## The strain normal to the plane of AlGa2As3 (Imm2) as a function of biaxial strain in the (001) plane

At which biaxial strain in the (001) plane does the strain normal to the plane of AlGa2As3 (Imm2) reach -0.867 %, within 0.200 %? We answered this with calculations using PBEsol in GPAW. Calculations are available only at -2, -1, +1 and +2 %, so the answer is limited to these settings.

The search began at +2 %, where the value is -1.965 %. It is known that a crystal that is stretched in a plane usually gets thinner across it. As the value so far is too low, the search turned to -1 %, where the result was 0.957 %. A linear estimate from the last two runs points to about +0.9 %. We used +1 %, as near to this as possible, and found -0.974 %. The result falls within the tolerance, so no further runs are needed. In total the search took three runs.